The task is to find, among 13 crystals that contain niobium, one whose transverse speed of sound equals 2.525 km/s within 0.070 km/s. Calculations with PET-OMat-S in UPET are done one candidate at a time. The mean atomic mass requires no new calculation. The table shows it for every candidate.

```
candidate   structure  mean atomic mass (u)
TaNbSiC           R3m                  78.5
Hf2NbNiSi4         Pm                  77.6
NbW3Si7Ge          Cm                  76.1
TiNbCrN3        P-3m1                  39.1
Nb5S4            I4/m                  65.9
Nb3VP4           Pmm2                  56.7
Nb2CrMoN2      P2_1/m                  60.3
Zr2NbWC4         C2/m                  63.4
Ta3NbAl8         P3m1                  71.0
NbCoSi2        P4/mmm                  52.0
TaNb4P5          Amm2                  70.7
Hf2TaNb2C5       C2/m                  78.4
TiNbCo4          Pmma                  62.8
```

Earlier results suggest a rule that holds for crystals that contain niobium. Where the mean atomic mass is higher, the transverse speed of sound is mostly lower. We follow this rule in choosing candidates.

The first candidate is Nb2CrMoN2. Its transverse speed of sound comes out as 4.075 km/s. This is too high. The next candidate should have a higher mean atomic mass. We take TaNbSiC, with a mean atomic mass of 78.5 u. It gives 2.062 km/s. Drawing a straight line through the last two points, we expect the target at a mean atomic mass of roughly 74.3 u. We take NbW3Si7Ge (76.1 u), the nearest remaining. The result is 4.058 km/s. On a linear estimate, the target corresponds to a mean atomic mass of about 77.9 u. The nearest remaining candidate is Hf2NbNiSi4, with a mean atomic mass of 77.6 u. It yields 2.572 km/s. The search is complete after four runs. This is the crystal sought.